This part asks at which biaxial strain in the (0001) plane the minimum direct gap of Sr2IBrCl2 (R3m) comes to 4.383 eV, with a tolerance of 0.008 eV. To answer this, calculations were run with PBE in GPAW. Calculations can only be carried out at the following settings: 0, +1.2, +2.4 and +3.6 %.

The search starts at +3.6 %, where the result is 4.444 eV. Since the first result was too high and it came from the setting at the very end of the range, the search had to move in the only direction left. This led to +1.2 %, which gave 4.335 eV. A straight line through the last two runs reaches the target at about +2.3 %. The nearest setting available is +2.4 %, which gives 4.388 eV. The run at +2.4 % gives 4.388 eV, which is close enough to 4.383 eV. This took three runs.